## A search over crystals of three elements for a target formation energy

Here is the question. Which of these 12 crystals of three elements has a formation energy of −1.7040 eV/atom, within 0.0700 eV/atom? We calculate the formation energy one candidate at a time, with PBEsol in the unnamed plane-wave code.

For each candidate, the mean atomic mass is already known. Here it is:

| candidate | structure | mean atomic mass (u) |
|---|---|---|
| MnPd2As | Heusler | 85.67 |
| Nb5Co4W | P4/mmm | 88.41 |
| Sc5GaN6 | P-3m1 | 31.55 |
| TiAl2Ru3 | P-3m1 | 67.51 |
| WMo2S9 | P-3m1 | 55.36 |
| Zn6Te5Se | P-4m2 | 92.44 |
| Ga2BP3 | Cmc2_1 | 40.53 |
| Sc5AlN6 | C2/m | 27.98 |
| CoRu6Mo3 | P3m1 | 95.32 |
| Ti3C2N | P-3m1 | 30.27 |
| Fe3Co10Ni | P3m1 | 58.25 |
| Cd4Sn3Pb | I-42m | 126.62 |

We can lean on earlier results for crystals of three elements. In those, the formation energy is mostly higher where the mean atomic mass is higher. So we pick candidates with that in mind.

The first candidate is CoRu6Mo3. Its formation energy comes out at 0.1100 eV/atom.

Above target. We go to Sc5AlN6, with its lower mean atomic mass of 27.98 u, and get −1.8942 eV/atom.

A linear estimate from the last two points says the mean atomic mass should be about 34.37 u. The closest remaining candidate is Sc5GaN6, with 31.55 u. Its result is −1.7398 eV/atom.

This meets −1.7040 eV/atom within the tolerance. So the search has found its crystal.